**ScInSiGeO7 (P1): adjusting biaxial strain in the (001) plane to reach a chosen volume per atom**

The question here is which biaxial strain in the (001) plane gives ScInSiGeO7 (P1) a volume per atom of 12.302 Å³, within 0.010 Å³. We calculate the volume per atom with PET-OMat-S+D3(BJ), using UPET 0.3.1. We can only run the calculations at -1, -0.5, 0, +0.5 and +1 %.

The search starts at 0 %, where the result is 12.419 Å³. So far the result is too high. We know that stretching a crystal usually gives it more volume. This points to -0.5 %, which yields 12.359 Å³. From a linear estimate based on the last two runs, we expect the target near -0.97 %. We run at -1 %, the closest available setting, and obtain 12.297 Å³. This lies within the tolerance of the target, so the search ends after three runs.

Here are all the runs described above, listed from first to last:

<table>
<tr><th>strain (%)</th><th>volume per atom (Å³)</th></tr>
<tr><td>0</td><td>12.419</td></tr>
<tr><td>-0.5</td><td>12.359</td></tr>
<tr><td>-1</td><td>12.297</td></tr>
</table>